A crystal with a given change in volume per atom among point defects in crystals that contain oxygen

We look among 12 point defects in crystals that contain oxygen for a change in volume per atom of 4.90 % within 0.20 %, calculating one candidate after another with PBEsol in Quantum ESPRESSO. The table lists the distance to the site's neighbours of every candidate, as known from earlier calculations.

| candidate | crystal structure | defect | mean distance to neighbours (Å) |
|---|---|---|---|
| BaZrO3 | I4/mcm | N-doped, cell of 30 atoms | 2.158 |
| SrFeCO2 | P4/mmm | 16.7% N | 1.786 |
| YCuO2 | R-3m | Zn-doped, cell of 28 atoms | 1.937 |
| TiO | NiAs type | Pb-doped, cell of 36 atoms | 2.468 |
| ZnSnO3 | R3c | Au-doped, cell of 40 atoms | 2.184 |
| HfGeO4 | Cmmm | Ga-doped, −0.8% biaxial strain in the (010) plane, cell of 24 atoms | 1.994 |
| NaLiTa2O6 | R3 | Mo-doped, cell of 40 atoms | 1.943 |
| MgZn5O6 | R3 | 8.33% Cl | 2.442 |
| ZnO | Imm2 | 6.25% N, −4.5% biaxial strain in the (110) plane | 1.902 |
| BaCu2O2 | I4_1/amd | 25% H | 1.642 |
| ZnIn4CdO8 | F-43m | N-doped, cell of 28 atoms | 2.161 |
| CaGe2O5 | P-1 | 10% Se | 2.381 |

Earlier results for point defects in crystals that contain oxygen show that those with a larger distance to the site's neighbours mostly have a larger change in volume per atom. This guides the choice. N-doped BaZrO3 comes first and yields 0.64 %. Too low. Next is Pb-doped TiO, whose distance to the site's neighbours is larger (2.468 Å). Result: 4.77 %. The result meets 4.90 % within the tolerance, and this crystal is the one looked for.